Using Quantum ESPRESSO 7.5 with PBEsol, we search for the strain along [0001] under uniaxial stress at which ZnS (wurtzite) reaches a volume per atom of 19.275 Å³, within 0.010 Å³. Calculations are available only at the following settings: -1, -0.5, 0, +0.5 and +1 %.

The first run, at 0 %, gives 19.170 Å³.

The value so far is too low. Since stretching a crystal usually gives it more volume, the next setting should lie on the side this indicates, so we try +1 %. It gives 19.269 Å³.

At +1 % we obtain 19.269 Å³, which meets the target. In total the search needed two runs.